We search 8 films that contain iron for a maximum atomic spin moment of 3.426 μB, with a tolerance of 0.010 μB, calculating one candidate at a time with HSE06 in the unnamed plane-wave code. The crystal structures had been relaxed with r2SCAN before these calculations were carried out.

For each candidate the density of states near the Fermi level is known from earlier work, and the values are shown below.

```
candidate        crystal structure   film  DOS within 0.2 eV of the Fermi level (states/eV per atom)
Fe2Co3Ge(10-10)              P-3m1  6.9 Å                                                        0.2
Fe3Pt(311)              Cu3Au type  4.4 Å                                                        0.3
FeSn(10-11)                 P6/mmm  5.2 Å                                                        0.3
GaFe3(311)              Cu3Au type  5.4 Å                                                        0.3
Sr2FeCuSO3(100)             P4/nmm  3.8 Å                                                        0.2
Al3Fe4(101)                 I4/mmm  8.7 Å                                                        0.3
FeCo4Ni4(001)               I4/mmm  5.2 Å                                                        0.2
Al5Fe3(110)                 P4/mmm  4.1 Å                                                        0.3
```

For films that contain iron, previous calculations suggest that as the density of states near the Fermi level rises, the maximum atomic spin moment tends to fall. We choose the next candidate on that basis.

The first candidate is Al5Fe3(110), whose maximum atomic spin moment comes out at 2.835 μB. Too low. A lower density of states near the Fermi level should help, so Fe2Co3Ge(10-10) is next, with a density of states near the Fermi level of 0.2 states/eV per atom. It gives 3.416 μB. That is within the tolerance, so the search ends here after two runs.